Which of these 10 sheets that contain germanium has a minimum direct gap of 2.06 eV, within 0.09 eV? We calculate the minimum direct gap one candidate at a time with r2SCAN+D3(BJ) in VASP. Earlier calculations provide the mean nearest-neighbour distance for every candidate, listed in the following table.

```
candidate          form  mean nearest-neighbour distance (Å)
CdGeBr6        3 layers                               2.5322
ZnGeCl6        2 layers                               2.3233
Ge2CO2         2 layers                               1.8300
GeSnSe4        2 layers                               2.5990
GeAsSe         2 layers                               2.3910
GeSnSe3S   single layer                               2.5407
GeP        single layer                               2.3339
Ge3Sb2O9   single layer                               1.7740
GeSn3Se8   single layer                               2.6463
La2GeBr2   single layer                               3.0771
```

The choice follows a trend seen for sheets that contain germanium. Earlier results show that a larger mean nearest-neighbour distance mostly comes with a smaller minimum direct gap.

For ZnGeCl6, the first candidate, the minimum direct gap is 3.04 eV. Too high. We move to a larger mean nearest-neighbour distance and take GeSnSe4, with 2.5990 Å, which gives 0.64 eV. Drawing a line through the last two points, the target sits near a mean nearest-neighbour distance of 2.4359 Å. GeAsSe comes closest with 2.3910 Å and gives 2.14 eV. This is the crystal we were after, found after three runs.